## Data on Ta3VS10 (Pmm2): pressure and the resulting lattice parameter b

This section records a search for the pressure that brings the lattice parameter b of Ta3VS10 (Pmm2) to 8.76 Å, with a tolerance of 0.01 Å. All runs use optB88-vdW in CP2K 2026.2. Calculations are available only at the following settings: 0, 1, 2, 3 and 4 GPa.

The first setting tried is 0 GPa, and the value there is 8.87 Å. Because pressure usually shortens the lattice parameters, a value that is too high points the search towards 2 GPa, where the result is 8.79 Å.

A linear estimate from the last two runs puts the target at about 2.7 GPa. The closest setting available is 3 GPa, and it gives 8.75 Å. The result agrees with the target of 8.76 Å within the tolerance, so the search stops here.